### Tuning the electron affinity of PbSe (single layer) by share of Se replaced by S

At what share of Se replaced by S is the electron affinity of PbSe (single layer) equal to 2.811 eV, within 0.020 eV? We answer with optB88-vdW runs in CP2K 2026.2. The search is restricted to 0, 37.5, 50, 87.5 and 100 %, since no other settings can be run.

At 0 %, the first run gives 3.251 eV. Since the first run sat at the end of the range and came out too high, the search can move in one direction only. Step: 37.5 %, giving 3.096 eV. Not far enough yet. The next run, further along at 50 %, gives 3.062 eV. The last step pointed the right way but stopped short. At 87.5 %, further on, the result is 2.861 eV. Drawing a straight line through the last two points puts the target near 97 %. We run the nearest setting, 100 %, and get 2.810 eV. So the setting sought is 100 %, where the value is 2.810 eV. It took five runs to reach 2.811 eV.